The question is which share of Se replaced by S gives Zn2AlAgSe4 (I-42m) a formation energy of -0.649 eV/atom, within 0.009 eV/atom. It was answered by calculations with PBEsol in the unnamed plane-wave code. Bear in mind that we can only look at 0, 25, 50, 75 and 100 %, since those are the settings for which runs can be done here.

A first calculation at 100 % yields -0.790 eV/atom.

The first run sat at one end of the available settings and its value came out too low. That leaves only the settings on one side, so the next run uses 75 %, which gives -0.742 eV/atom.

A straight-line estimate through the last two runs lands at about 27 %. Since 25 % is the nearest available setting, that was run next, giving -0.654 eV/atom.

At 25 % the result is -0.654 eV/atom, close enough to -0.649 eV/atom. The search took three runs.